The exercise asked at which strain along [001] under uniaxial stress the transverse strain of AlCoNiPt (Pmmm) reached 0.782 %, within 0.070 %. Calculations with PBEsol in VASP were used to answer it. Calculations were limited to the settings -2, -1, +1 and +2 %.

The first run, at +1 %, gave -0.364 %.

Given a value that was too low, and given that a crystal that is stretched in one direction usually shrinks across it, the search moved to -1 %. The calculation returned 0.376 %.

According to a straight line through the two latest points, the target lay near -2.1 %. A run at -2 %, as close to this as possible, gave 0.772 %.

This fell within the tolerance, so the search was complete after three runs.